# Which of the crystals of space group P2/m meets the formation energy requirement

We search 11 crystals of space group P2/m for a formation energy of -1.741 eV/atom within 0.080 eV/atom, running SevenNet-l3i5 in SevenNet on one candidate after another. Below, the table shows the mean atomic mass already available for all candidates.

```
candidate	mean atomic mass (u)
LuYO3	62.37
CoNi2WSi8	48.74
SiGe5	65.21
ZrCrAgSe4	81.00
Hf2CN	95.75
FeCoNiPd	69.97
GaInSnO5	47.91
SiGe3O8	31.16
SiSn3O8	42.68
NiMo	77.32
ZrVMo2	83.52
```

Earlier results show a trend within crystals of space group P2/m. A higher mean atomic mass mostly comes with a higher formation energy, which points to the next candidate.

Starting with CoNi2WSi8, we obtain -0.333 eV/atom. Too high. The next choice is SiGe3O8, with a lower mean atomic mass of 31.16 u, and it returns -1.843 eV/atom. The value undershoots, so we select SiSn3O8, whose mean atomic mass of 42.68 u is higher. This gives -1.789 eV/atom. This crystal meets the target of -1.741 eV/atom, so the search ends after three runs.